The aim was to find, among 16 crystals that contain cadmium, one whose density is 5.5 g/cm³ to within 0.1 g/cm³, calculating candidates one after another with Stillinger-Weber in LAMMPS. Below, each candidate is shown with its known mean atomic mass.

```
candidate     structure  mean atomic mass (u)
Zn2Cd2TeSeS2         Pm                    78
ZnCd3HgTe4Se       C222                   119
ZnCd5SeS5            Cm                    72
Cd3Se2S           I-4m2                    88
ZnCd3SeS3          Ima2                    72
ZnCd3Se4           Amm2                    90
ZnCd3Te3Se         Amm2                   108
ZnCd2TeS2            Cm                    80
Zn3CdS4              Cm                    55
Cd5HgTe3S3         P3m1                   103
ZnCd2SeS2          Imm2                    72
Zn4CdTe5            R3m                   101
Zn2Cd2Te2SeS       Pmm2                    90
CdHg4Te4Se          R3m                   150
CdHg4Te5          I-4m2                   155
ZnCdSeS             R3m                    72
```

The choice is guided by earlier results for crystals that contain cadmium, in which a higher mean atomic mass mostly came with a higher density. A first calculation for Zn2Cd2TeSeS2 yields a density of 5.2 g/cm³. The value is below the target, and the next candidate therefore has a higher mean atomic mass. For Cd3Se2S, with 88 u, the result is 5.5 g/cm³. With this the target of 5.5 g/cm³ is met within the tolerance, and this crystal is the answer.